We now ask which of 11 tin-doped crystals has a change in volume per atom of 0.75 %, within 0.10 %, calculating the change in volume per atom for one candidate at a time with MACE-MPA-0+D3(BJ) in MACE 0.3.16. Before starting, we list the distance to the site's neighbours of each candidate, which is known from earlier calculations.

```json
[
  {"candidate": "TaAlO4", "crystal structure": "I4_1md", "defect": "Sn-doped, cell of 36 atoms", "mean distance to neighbours (Å)": 2.06},
  {"candidate": "Sb2Te2S", "crystal structure": "P1", "defect": "Sn-doped, cell of 30 atoms", "mean distance to neighbours (Å)": 2.68},
  {"candidate": "BeCdGe2P4", "crystal structure": "I-4", "defect": "Sn-doped, cell of 40 atoms", "mean distance to neighbours (Å)": 2.53},
  {"candidate": "YSc4N5", "crystal structure": "C2/m", "defect": "Sn-doped, cell of 30 atoms", "mean distance to neighbours (Å)": 2.27},
  {"candidate": "LiZnPS4", "crystal structure": "I-4", "defect": "Sn-doped, cell of 35 atoms", "mean distance to neighbours (Å)": 2.39},
  {"candidate": "AlBPN", "crystal structure": "P3m1", "defect": "Sn-doped, cell of 36 atoms", "mean distance to neighbours (Å)": 2.12},
  {"candidate": "ScAlGa2N4", "crystal structure": "P-42m", "defect": "Sn-doped, cell of 32 atoms", "mean distance to neighbours (Å)": 2.09},
  {"candidate": "GaS", "crystal structure": "P6_3/mmc", "defect": "Sn-doped, cell of 32 atoms", "mean distance to neighbours (Å)": 2.51},
  {"candidate": "Mg2GeO4", "crystal structure": "spinel", "defect": "Sn-doped, cell of 56 atoms", "mean distance to neighbours (Å)": 1.97},
  {"candidate": "MoS2", "crystal structure": "P6_3/mmc", "defect": "Sn-doped, cell of 24 atoms", "mean distance to neighbours (Å)": 2.81},
  {"candidate": "Al3InO6", "crystal structure": "R3", "defect": "Sn-doped, cell of 40 atoms", "mean distance to neighbours (Å)": 2.06}
]
```

Since earlier results for tin-doped crystals mostly pair a larger distance to the site's neighbours with a smaller change in volume per atom, we can use the distance to the site's neighbours to steer the search among these candidates.

Beginning with Sn-doped Mg2GeO4, we find a change in volume per atom of 1.41 %.

Since the result is too high, Sn-doped AlBPN comes next. Its distance to the site's neighbours of 2.12 Å is larger. The calculation gives 2.02 %.

The rule of thumb fails for Sn-doped AlBPN, whose result lies further from the target, and this reminds us that the distance to the site's neighbours is not the only influence. We carry on with the search. Since the result is too high, Sn-doped LiZnPS4 comes next. Its distance to the site's neighbours of 2.39 Å is larger. The calculation gives 3.03 %.

Against the rule of thumb, the result for Sn-doped LiZnPS4 moved away from the target, so the distance to the site's neighbours alone does not settle the matter. We proceed with the next step. As the last result is too high, we pick Sn-doped MoS2, whose distance to the site's neighbours of 2.81 Å is larger, and find 0.80 %.

The result lies close enough to the target of 0.75 %, and this crystal is therefore the one sought.